# Tuning the band gap of Ga3P2N (Cc) by strain along [100] under uniaxial stress

I now ask what strain along [100] under uniaxial stress brings the band gap of Ga3P2N (Cc) to 1.030 eV, allowing a tolerance of 0.010 eV. To find out, I carried out a series of PBE calculations in CP2K. Before these calculations, I relaxed the structures with a different method, PBEsol. The available data are limited to the settings 0, +1, +2 and +3 %.

The run at +2 %, with which I began, gives 0.964 eV. As the value is too low and its dependence on the setting is not yet known, I made a second run at +1 %. It gives 1.032 eV. This meets the target of 1.030 eV within the tolerance, which concludes the search.